### Controlling the lattice parameter a of Hg4TeSe2S (Amm2) with the share of Hg replaced by Cu

The task is to find the share of Hg replaced by Cu that gives Hg4TeSe2S (Amm2) a lattice parameter a of 4.250 Å within 0.008 Å. Each run is an LDA calculation in Quantum ESPRESSO. Calculations can only be done at 0, 6.25, 12.5 and 25 %.

I started at 0 %, which gives 4.314 Å.

The opening run was at the limit of the settings and gave too high a value. All other settings are therefore on the same side, and 6.25 % came next. It returned 4.252 Å. The value is acceptably close to 4.250 Å, so no further runs are needed.